SrS (rock salt): thickness of a film with (110) faces required for a given mean nearest-neighbour distance

For SrS (rock salt), the thickness of a film with (110) faces giving a mean nearest-neighbour distance of 2.9362 Å, to within 0.0080 Å, was sought through a series of calculations with SevenNet-0 in SevenNet. Calculations could be carried out only at 4.2, 8.5, 12.7 and 16.9 Å.

A first calculation at 16.9 Å yielded 2.9596 Å. The value from the first run was too high, and that run had already used a setting at the limit of the range. This left settings on one side only. The run with 8.5 Å gave 2.8957 Å. Next came 12.7 Å, between 8.5 Å and 16.9 Å, whose results lay on either side of the target. It gave 2.9367 Å. The result at 12.7 Å, 2.9367 Å, met the target of 2.9362 Å, which ended the search after three runs.